We wish to identify which of 10 crystals of space group R-3m comes within 20.00 cm⁻¹ of a maximum zone-centre phonon frequency without LO shift of 690.19 cm⁻¹. Each candidate is calculated separately in UPET with PET-OMat-S. Earlier calculations have already given the bulk modulus of every candidate. These values are collected in the following table.

```
candidate	bulk modulus (GPa)
Ni3Pb2	93.7
ZrNiSi4	121.4
VCr4N5	230.0
Ca2PCl	34.0
Hf3NbC4	243.0
GeBi2Te2Se2	48.9
MnFe2Ni12Pt	182.7
Nb2AgRu3	214.2
AlAgO2	150.7
InAgO2	105.9
```

Within crystals of space group R-3m, earlier results show that the maximum zone-centre phonon frequency without LO shift is mostly higher when the bulk modulus is higher. This observation guides the choice that follows.

A first calculation is made for Ca2PCl. The result is 266.22 cm⁻¹. Since the value is too low, the next candidate should have a higher bulk modulus. We take MnFe2Ni12Pt (182.7 GPa) and find 292.97 cm⁻¹. This is too low, so we next choose a crystal with a higher bulk modulus: Hf3NbC4, whose bulk modulus is 243.0 GPa. It gives 685.65 cm⁻¹. This is the crystal we were looking for, and the search ends here after three runs.